Crystals with the cubic perovskite structure that contain oxygen: locating a target elastic constant C44

This entry seeks, among 15 crystals with the cubic perovskite structure that contain oxygen, one with an elastic constant C44 of 82 GPa, within 3 GPa. The elastic constant C44 is calculated for one candidate at a time with PBE in GPAW 26.7.0. Earlier calculations give the mean nearest-neighbour distance of each candidate, as listed below.

| candidate | mean nearest-neighbour distance (Å) |
|---|---|
| SrGeO3 | 2.090 |
| TiGeO3 | 2.102 |
| BaMoO3 | 2.200 |
| PbTiO3 | 2.149 |
| SrMoO3 | 2.163 |
| SnSiO3 | 2.012 |
| BaRuO3 | 2.190 |
| SrNbO3 | 2.196 |
| CrPbO3 | 2.101 |
| AlInO3 | 2.016 |
| PbZrO3 | 2.262 |
| BaNbO3 | 2.231 |
| CaTiO3 | 2.105 |
| SrHfO3 | 2.250 |
| BaTaO3 | 2.234 |

For crystals with the cubic perovskite structure that contain oxygen, earlier results show that the elastic constant C44 is mostly lower where the mean nearest-neighbour distance is larger. This rule guides which candidate comes next.

For BaRuO3, the first candidate, the calculation gives 86 GPa. With the result too high, BaMoO3 is chosen for its larger mean nearest-neighbour distance of 2.200 Å. It returns 88 GPa. Against expectation, the result for BaMoO3 moves away from the target, so mean nearest-neighbour distance is not the only influence. Since the result exceeds the target, BaNbO3 follows, its mean nearest-neighbour distance being larger at 2.231 Å. The result is 82 GPa. The search ends here, since this crystal meets the target of 82 GPa.